At what biaxial strain in the (100) plane does the volume per atom of ZnCd6Te6S (Cm) come to 32.131 Å³, within 0.030 Å³? This is answered by calculations with PET-OMat-S+D3(BJ), carried out in UPET. Within this data set, results can only be looked up at -0.5, 0, +0.5 and +1 %.

Starting at +1 %, the calculation gives 32.502 Å³.

Because stretching a crystal usually gives it more volume, a value that is too high tells us which side to search next. The next setting is 0 %, with a result of 32.146 Å³.

The result is within the tolerance, so the search stops here.